**Band gap of SiC (P6_3mc) as a function of uniaxial strain along z**

The question here is at which uniaxial strain along z the band gap of SiC (P6_3mc) comes within 0.01 eV of 1.92 eV. I answered it with PBEsol calculations in the unnamed plane-wave code. Only the settings 0, +0.75, +1.5, +2.25 and +3 % are open to calculation here.

A first calculation at 0 % gives 2.12 eV. The first run was at an extreme setting and gave a value that was too high. Only settings on one side of it remain, so I continued with +0.75 %, which gives 2.07 eV.

Drawing a straight line through the last two points puts the target at about +3.00 %. At +3 %, the closest available setting, the result is 1.92 eV. The result meets the target of 1.92 eV within the tolerance, so the search ends after three runs.